This part of the report searches 10 crystals of space group P3m1 for one with a minimum direct gap of 1.56 eV, within 0.08 eV, and the minimum direct gap of each candidate is calculated in turn with G0W0@PBE in VASP. For the structures, I used geometries that had been relaxed earlier with PBEsol. The table below lists the known mean atomic mass of all the candidates.

| candidate | mean atomic mass (u) |
|---|---|
| Al2GaAsP2 | 43 |
| ScAlInN3 | 38 |
| ZnCd2Te2Se | 104 |
| ScBN2 | 21 |
| Ca2BiI | 104 |
| Cd2SeS | 84 |
| Ga3AsN4 | 43 |
| LaAlInN3 | 54 |
| YAlInN3 | 45 |
| CdSiCS | 46 |

Earlier results for crystals of space group P3m1 show that those with a higher mean atomic mass mostly have a smaller minimum direct gap, and this trend was used to guide the choice of candidates. The search begins with YAlInN3, for which the calculation gives 2.78 eV. Because the last result is too high, Cd2SeS was taken next, as its mean atomic mass of 84 u is higher, and the calculation gives 1.53 eV. As this falls within the allowed deviation from 1.56 eV, this crystal is the one that was sought, and the search stopped here.